We want to find the biaxial strain in the (001) plane at which La2ScAlO6 (I4/m) has a volume per atom of 12.02 Å³, within 0.02 Å³. The runs are done with r2SCAN in VASP. Keep in mind that calculations are available only at -0.8, 0, +0.8 and +1.6 %, so the answer has to be one of these settings.

We start at +1.6 % and obtain 12.29 Å³. So far the result is too high. Recall that stretching a crystal usually gives it more volume. Following that, we try +0.8 % next and obtain 12.16 Å³. From the last two runs, a linear estimate gives roughly -0.06 %. The closest available choice is 0 %, where we find 12.03 Å³. That is within the tolerance, which ends the search after three runs.

Below, the runs described above are listed in the order in which they were carried out.

| strain (%) | volume per atom (Å³) |
|---|---|
| 1.6 | 12.29 |
| 0.8 | 12.16 |
| 0 | 12.03 |